Selecting from films that contain zinc by surface energy

The question is which of 12 films that contain zinc reaches a surface energy of 0.281 J/m², with a tolerance of 0.040 J/m². Candidates are calculated individually with r2SCAN in VASP.

The following values of the mean nearest-neighbour distance come from earlier calculations on the candidates.

| candidate | crystal structure | film | mean nearest-neighbour distance (Å) |
|---|---|---|---|
| LiZn3(0001) | P6_3/mmc | 6.4 Å | 2.70 |
| CdZnS2(11-20) | R3m | 11.8 Å | 2.35 |
| MgZn2CdO4(010) | Amm2 | 12.0 Å | 1.95 |
| ZnCdHgTe3(11-20) | P3m1 | 4.5 Å | 2.67 |
| Zn2CdSe3(11-20) | P3m1 | 4.1 Å | 2.41 |
| V2Zn2O7(110) | C2/m | 10.1 Å | 1.77 |
| ZnBeHgTe3(010) | Cm | 6.4 Å | 2.51 |
| Na4ZnCdS4(001) | I222 | 21.8 Å | 2.55 |
| Zn2CdSeS2(100) | I-4m2 | 5.9 Å | 2.36 |
| MgZnTe2(11-20) | R3m | 8.8 Å | 2.65 |
| La2ZnNiO6(11-20) | R-3 | 5.5 Å | 1.96 |
| Zn3Se2S(100) | Cmc2_1 | 17.6 Å | 2.36 |

The candidates are films that contain zinc. For such films that contain zinc, earlier results link a larger mean nearest-neighbour distance with a lower surface energy in most cases. The choice relies on this link. CdZnS2(11-20) is calculated first and gives 0.417 J/m². The value exceeds the target, so the search moves to a larger mean nearest-neighbour distance. Zn2CdSe3(11-20), at 2.41 Å, gives 0.301 J/m². The value falls inside the tolerance. This is the crystal the search was for.